# Maximum zone-centre phonon frequency without LO shift of Li5GaTeN2 (P4/mmm) as a function of biaxial strain in the (001) plane

At which biaxial strain in the (001) plane does the maximum zone-centre phonon frequency without LO shift of Li5GaTeN2 (P4/mmm) come to 786 cm⁻¹? The answer is found by calculations with PBEsol in Quantum ESPRESSO. A deviation of up to 1 cm⁻¹ is accepted. Calculations are restricted to the settings -1, -0.5, 0, +0.5 and +1 %.

The first run is at 0 %. It gives 790 cm⁻¹. The target is lower than this result. A second point is needed to find the direction. At +0.5 %, the value is 793 cm⁻¹. The linear estimate through the two latest points is -0.67 %. Rounded to an available setting, this is -0.5 %. The calculation there gives 786 cm⁻¹. With 786 cm⁻¹, the run at -0.5 % satisfies the target. No further runs are needed. The search used three runs.